Finding a crystal with a given formation energy among crystals of space group C2/m

The question is which of 13 crystals of space group C2/m has a formation energy of −0.42 eV/atom. A tolerance of 0.10 eV/atom is allowed. Each candidate is calculated one at a time with PBEsol in CP2K.

The mean nearest-neighbour distance of every candidate is known from earlier calculations. It is shown below.

\begin{tabular}{lr}
\hline
candidate & mean nearest-neighbour distance (Å) \\
\hline
Ta5NbRu6 & 2.69 \\
In3Ag5O4 & 2.29 \\
Lu4TiSe4O4 & 2.30 \\
Sr4TiSnO8 & 2.12 \\
TiNb4N5 & 2.15 \\
Y2Si2O7 & 1.75 \\
LiCrS2 & 2.43 \\
Ba2Cu2O3 & 2.01 \\
Li3Al2NiO6 & 1.94 \\
KHgTe & 3.06 \\
Ga2O3 & 1.88 \\
GeSn & 2.78 \\
AlWSe4 & 2.48 \\
\hline
\end{tabular}

The choice rests on earlier results for crystals of space group C2/m. There, a larger mean nearest-neighbour distance mostly comes with a higher formation energy.

The search begins with Y2Si2O7. It gives −3.28 eV/atom. This is too low. So a crystal with a larger mean nearest-neighbour distance comes next. That is Ta5NbRu6, with a mean nearest-neighbour distance of 2.69 Å. It gives −0.30 eV/atom. The value is too high. We choose LiCrS2, whose mean nearest-neighbour distance is smaller, at 2.43 Å. It returns −1.13 eV/atom. The value is too low. We choose AlWSe4, whose mean nearest-neighbour distance is larger, at 2.48 Å. It returns −0.42 eV/atom. This crystal meets the target of −0.42 eV/atom. The search stops here.